Among 10 crystals of space group Immm, the search is for a crystal with a phonon-limited resistivity at 300 K of 29 μΩ cm, within 1 μΩ cm, and the candidates are taken one by one and calculated with r2SCAN using the unnamed plane-wave code. Earlier calculations have already provided the Drude plasma energy for every candidate, and these values are collected below.

<table>
<tr><th>candidate</th><th>Drude plasma energy (eV)</th></tr>
<tr><td>Nb2CoSi2</td><td>3.7</td></tr>
<tr><td>Zr2AlSi2</td><td>4.3</td></tr>
<tr><td>Rh2Ir</td><td>8.4</td></tr>
<tr><td>Nb2CuSi2</td><td>4.3</td></tr>
<tr><td>Ti3CN2</td><td>6.2</td></tr>
<tr><td>PtRh2</td><td>8.9</td></tr>
<tr><td>Nb2NiSi2</td><td>2.7</td></tr>
<tr><td>Hf3CN2</td><td>7.2</td></tr>
<tr><td>Ti2TaC3</td><td>5.7</td></tr>
<tr><td>PtRu2</td><td>7.1</td></tr>
</table>

Earlier results for crystals of space group Immm show that those with a higher Drude plasma energy mostly have a lower phonon-limited resistivity at 300 K, and this trend guides the choice of candidates.

The search begins with Rh2Ir, whose phonon-limited resistivity at 300 K comes out as 7 μΩ cm.

Because the value is below the target, Nb2CoSi2 is tried next, since its Drude plasma energy of 3.7 eV is lower. It returns 30 μΩ cm.

This is accordingly the crystal that the search set out to find.